Finding a crystal with a chosen electron affinity among films that contain mercury

The task is to pick from 11 films that contain mercury the one whose electron affinity comes within 0.1 eV of 4.3 eV. Calculations with LDA in GPAW 26.7.0 are run for one candidate at a time. We start from structures that had already been relaxed with r2SCAN.

For each candidate, the band gap has been calculated before, and we gather these values in the table below.

| candidate | crystal structure | film | band gap (eV) |
|---|---|---|---|
| Cd2HgTeS2(11-20) | P3m1 | 8.6 Å | 1.060 |
| HgSe(110) | zinc blende | 13.0 Å | 0.258 |
| CdHgS2(100) | Pca2_1 | 3.6 Å | 1.442 |
| ZnHgSeS(11-20) | R3m | 8.1 Å | 1.139 |
| Cd2HgTe2Se(11-20) | P3m1 | 4.5 Å | 1.696 |
| Mg3HgSe2S2(11-20) | P3m1 | 10.4 Å | 1.675 |
| HgTe(110) | zinc blende | 13.8 Å | 0.331 |
| BeCdHgSe3(11-20) | P3m1 | 8.1 Å | 1.266 |
| CdHg4S5(100) | Imm2 | 6.2 Å | 0.939 |
| KHgSe(001) | C2/m | 21.7 Å | 0.728 |
| Hg2TeS(11-20) | R3m | 8.8 Å | 0.703 |

Earlier results for films that contain mercury show that band gap and electron affinity mostly move in opposite directions, so that a larger band gap tends to go with a smaller value of electron affinity. We use this to guide the choice among the candidates.

The search opens with Cd2HgTeS2(11-20), whose electron affinity is 4.7 eV. We are above the target and therefore move to a larger band gap. For CdHgS2(100), at 1.442 eV, we find 4.3 eV. We have therefore found the crystal we were looking for, after two runs in total.